Control of the volume per atom of TaNbN2 (Pm) through the strain along [100] under uniaxial stress

Calculations with VASP 6.6.1 at the r2SCAN level were used to find the strain along [100] under uniaxial stress for which the volume per atom of TaNbN2 (Pm) lies within 0.010 Å³ of 11.568 Å³. I could run the calculations only at the following settings: -2, -1, 0, +1 and +2 %.

At 0 %, the first calculation yielded 11.455 Å³.

The last result was too low, and because stretching a crystal usually gives it more volume, the following run used +1 %. It returned 11.513 Å³.

A linear estimate from the last two results puts the target near +1.9 %. I used the closest available setting, +2 %, which gave 11.572 Å³.

This falls within the tolerance, and the search was complete.